At what strain along [100] under uniaxial stress does HfTi2VO8 (Cmmm) get a density of 5.64 g/cm³, within 0.01 g/cm³? Calculations with SevenNet-0 in SevenNet answer that. Settings other than -1.6, -0.8, 0, +0.8 and +1.6 % could not be run, so only those values are covered.

I began at 0 % and got 5.61 g/cm³. Here the physics helps: stretching a crystal usually lowers its density. With the current value too low, the search moves to -1.6 %, giving 5.67 g/cm³. From a linear estimate through the last two runs, the target should be near -0.80 %. The closest available setting, -0.8 %, gives 5.64 g/cm³. With that, the target is met within tolerance and no further runs are needed.